### Locating a crystal with a given formation energy among crystals of three elements

Among 13 crystals of three elements, which one has a formation energy of -1.9455 eV/atom, to within 0.0900 eV/atom? Each candidate is calculated in turn with PBEsol, using the unnamed plane-wave code. Earlier calculations have already provided the mean nearest-neighbour distance for all the candidates, which are listed here.

```
candidate  structure  mean nearest-neighbour distance (Å)
SiSn3O8         C2/m                               1.9019
La2Ni2Sn      P4/mbm                               2.7604
CsCrF4         P-62m                               2.0877
Ta4SiC3     P6_3/mmc                               2.2503
NbV3N4         Pm-3m                               2.0852
Hf3Ta5N8        Pmm2                               2.1934
ZrHfN2          R-3m                               2.2511
Al3B5As8          Pm                               2.0782
HfMoO5            Cm                               1.8471
Sc7AlN8         Fmm2                               2.0640
CoNiSi4         R-3m                               2.2904
GaIrO4        I4_1md                               1.9281
Eu6InCd        P-6m2                               3.4303
```

For crystals of three elements, previous calculations suggest that the mean nearest-neighbour distance and the formation energy tend to rise together. We choose the next candidate on that basis.

For Hf3Ta5N8, the first candidate, the calculated formation energy is -1.4681 eV/atom. This is too high, so the next candidate should have a smaller mean nearest-neighbour distance: SiSn3O8, with 1.9019 Å. It gives -1.9293 eV/atom. This crystal meets the requirement, so no further candidates need to be checked.